Using LAK in VASP 6.6.1, we look for the pressure that brings the volume per atom of BaZrAl2O6 (P4/mmm) to 10.68 Å³, within 0.04 Å³. Keep in mind, though, that runs are possible at 0, 5, 10 and 20 GPa and nowhere in between.

We start at 20 GPa, which gives 9.85 Å³.

What we have so far is too low. Physics helps here: pressure lowers the volume per atom. Following that, the next setting is 5 GPa, and it gives 10.45 Å³.

The linear estimate from the last two runs is about -0.8 GPa. We take 0 GPa, as close as we can get, which gives 10.70 Å³.

That is close enough, and with three runs made the search is finished.